## Matching a prescribed band gap within crystals of space group P2_1/c

This section identifies which of 8 crystals of space group P2_1/c has a band gap of 5.3 eV, within 0.2 eV. The band gap is calculated for one candidate at a time with HSE06 in the unnamed plane-wave code.

Earlier calculations give the volume per atom of each candidate, as listed in the following table.

| candidate | volume per atom (Å³) |
|---|---|
| LaAs2 | 25.12 |
| ScTaPb2O6 | 13.31 |
| PdIrGe2 | 15.63 |
| Al2AuPt | 16.32 |
| HfO2 | 11.56 |
| Al4RuOs | 13.81 |
| Ag2SO3 | 15.34 |
| ZrO2 | 11.71 |

Earlier calculations on crystals of space group P2_1/c indicate that volume per atom and band gap mostly move in opposite directions: a larger volume per atom usually accompanies a smaller band gap. The candidates are chosen accordingly.

For the first candidate, Al4RuOs, the calculation gives 0.0 eV.

As the result falls short of the target, the next candidate has a smaller volume per atom. This is HfO2, at 11.56 Å³, which gives 5.7 eV.

By a linear estimate, the target corresponds to a volume per atom of about 11.72 Å³. ZrO2, whose volume per atom of 11.71 Å³ is nearest among the remaining candidates, yields 5.3 eV.

This crystal thus meets the target of 5.3 eV within the tolerance and ends the search after three runs.